We seek the biaxial strain in the (100) plane for which the volume per atom of Ti2SiGe (Pmma) equals 16.742 Å³ within 0.040 Å³. The calculations are done with LDA using CP2K. The set of possible settings was limited to 0, +1.5, +3 and +4.5 %.

Run one is at 0 %, with a result of 16.475 Å³. The result so far is too low. It is known that stretching a crystal usually gives it more volume. The next run therefore uses +3 %. It gives 17.002 Å³. A straight line through the last two runs reaches the target at about +1.5 %. The nearest available setting is +1.5 %. It gives 16.728 Å³. This value meets the target of 16.742 Å³ within the tolerance. The search is complete.